A search was made for the biaxial strain in the (0001) plane that brought the mean nearest-neighbour distance of CsTlPb2F6 (R3) to 2.5145 Å, within 0.0010 Å, using calculations with PBE in VASP 6.6.1. Runs were possible only at the following settings: -1, -0.5, 0, +0.5 and +1 %.

Starting at -0.5 %, the calculation gave a value of 2.5122 Å. Being too low, the result called for a second run, since one run alone did not indicate the direction. At +0.5 %, the value was 2.5036 Å. A straight line through the last two results reached the target at about -0.77 %. The nearest available setting was -1 %, which gave 2.5171 Å. Between the neighbouring settings -1 % and -0.5 % the value passed the target of 2.5145 Å, yet both results remained outside the tolerance. Setting -0.5 % gave the closest value, 2.5122 Å, and a straight line through the two results reached the target near -0.73 %.